Which of 9 crystals of space group P-31m that contain oxygen reaches a band gap of 0.742 eV, within 0.100 eV, is settled by calculation. With PBE in GPAW 26.7.0, the candidates are treated one at a time. The crystal structures had been relaxed beforehand with another method, PBEsol.

Before any calculation, we have the mean atomic mass of each candidate, as listed below.

| candidate | mean atomic mass (u) |
|---|---|
| ScGa2In3Cu6O12 | 45.9 |
| PtAs2O6 | 49.0 |
| PdAs2O6 | 39.1 |
| PbSb2O6 | 60.7 |
| NiAs2O6 | 33.8 |
| BaSb2O6 | 53.0 |
| PbAs2O6 | 50.3 |
| Sc2GaIn3Cu6O12 | 44.9 |
| SrSb2O6 | 47.5 |

For crystals of space group P-31m that contain oxygen, previous results indicate that the mean atomic mass and the band gap tend to rise together, those with a higher mean atomic mass mostly having a larger band gap. We use this to pick candidates.

1. First we calculate PbAs2O6, which gives 2.222 eV.
2. The result lies above the target. We therefore turn to a crystal with a lower mean atomic mass, namely PdAs2O6 (39.1 u), and obtain 0.000 eV.
3. A straight line through the last two points meets the target at a mean atomic mass of about 42.8 u. The nearest candidate left, Sc2GaIn3Cu6O12 with 44.9 u, gives 0.741 eV.

This crystal satisfies the search, which ends here after three runs.